### Locating the biaxial strain in the (0001) plane at which Y2ScInN4 (R3m) attains a target band gap

The aim is to find the biaxial strain in the (0001) plane that brings the band gap of Y2ScInN4 (R3m) to 0.45 eV with a tolerance of 0.02 eV. Calculations are carried out at the PBE level in VASP. Runs are available exclusively at -4.5, -3, -1.5 and 0 %, and no intermediate settings were examined.

The first calculation, at 0 %, gives 0.87 eV.

With the extreme setting yielding an excessive value in the first run, the remaining candidates all lie on a single side. The subsequent calculation at −1.5 % returns 0.75 eV.

A linear estimate based on the last two runs places the target near −5.2 %. The closest setting available is −4.5 %, which yields 0.44 eV.

With 0.44 eV at −4.5 %, the target is met after three runs.